The lattice parameter a of LaAlO3 (cubic perovskite) as a function of share of La replaced by Y

This section reports on a search for the share of La replaced by Y at which LaAlO3 (cubic perovskite) attains a lattice parameter a of 3.8143 Å, with a tolerance of 0.0050 Å. All runs use SevenNet-0 in SevenNet 0.13.0. It should be noted that results can be obtained only at 0, 33.3, 66.7 and 100 %.

The initial run was made at 33.3 % and produced 3.7813 Å.

The result lies below the target. Since one run alone does not indicate the direction of change, a further calculation was performed at 0 %. It gave 3.8113 Å.

The tolerance is met, and the search is accordingly closed.